This entry records the search for the share of S replaced by Se at which the longitudinal speed of sound of LiGaS2 (I-42d) reaches 3.711 km/s, within 0.050 km/s. Each run is a SevenNet-0 calculation performed in SevenNet 0.13.0. Calculations are available only at the following settings: 25, 50, 75 and 100 %.

The first run, at 50 %, gives 4.052 km/s. As the result exceeds the target and the direction of change is not yet known, a further run follows at 100 %, giving 3.579 km/s. A linear estimate based on the last two results places the target near 86 %. The closest setting that can be used is 75 %, and it yields 3.806 km/s. No available setting meets the tolerance. The target of 3.711 km/s lies between the results for the neighbouring settings 75 % and 100 %, but neither is close enough. The closer of the two is 75 %, with 3.806 km/s. Linear interpolation between the two results reaches the target at about 85 %.